### Finding the biaxial strain in the (11-20) plane that gives KTiS2 (R-3m) a chosen Fermi velocity

We want to find the biaxial strain in the (11-20) plane at which KTiS2 (R-3m) has a Fermi velocity of 2.11 ×10⁵ m/s, within 0.02 ×10⁵ m/s. To find it, we use calculations with PBEsol, carried out in SIESTA. The crystal structures were relaxed beforehand with PBE, a different method from the one used for these values. Calculations are available only at the following settings: -3, -1.5, 0, +1.5 and +3 %.

At 0 %, the first calculation gives 2.02 ×10⁵ m/s. The result is too low, but one run says nothing about the direction. A second run at -3 % gives 2.19 ×10⁵ m/s.

Taking the last two runs and joining them with a straight line, we expect the target at roughly -1.6 %. The closest available setting, -1.5 %, gives 2.10 ×10⁵ m/s. At -1.5 % we obtain 2.10 ×10⁵ m/s, which meets the target. In total the search needed three runs.